Using UPET with PET-OMat-S, the workflow calculates the bulk modulus of 9 crystals of space group P-6m2 one by one until it finds a value of 323.6 GPa, within 7.0 GPa.

As a starting point, the workflow draws on earlier calculations of the volume per atom, listed here for every candidate.

```
candidate    volume per atom (Å³)
ScVInC                     15.760
InNi4Sb                    13.981
PdIr4Si                    14.464
TiCo6Si2Ge4                12.550
Al2Ni7Si2                  11.850
ScV2BrN2                   13.281
Nb5MoN6                    10.781
AlW6SiC4                   12.316
Ti2PI                      18.926
```

Earlier results for crystals of space group P-6m2 indicate that a larger volume per atom mostly goes with a lower bulk modulus, and the workflow uses this to choose among the candidates.

For Al2Ni7Si2, the first crystal calculated, the bulk modulus is 170.8 GPa.

With the last result too low, Nb5MoN6 is chosen next for its smaller volume per atom of 10.781 Å³. Its calculation gives 320.9 GPa.

The target is met by Nb5MoN6, with 320.9 GPa, and the workflow finishes after two runs.